**Dependence of the volume per atom of Al5BN6 (R3) on biaxial strain in the (0001) plane**

For Al5BN6 (R3), the biaxial strain in the (0001) plane is sought at which the volume per atom equals 9.593 Å³ within 0.010 Å³. All runs use PBEsol in Quantum ESPRESSO. The data cover the settings -0.5, 0, +0.5 and +1 % and no others.

Starting at 0 % yields 9.621 Å³. At this point the value is too high. From physics, stretching a crystal usually gives it more volume, so −0.5 % comes next, with a result of 9.551 Å³. Settings −0.5 % and 0 % sit next to each other, and their results enclose 9.593 Å³ without either falling within the tolerance. Closest is 0 %, giving 9.621 Å³. A linear estimate puts the target at about −0.20 %.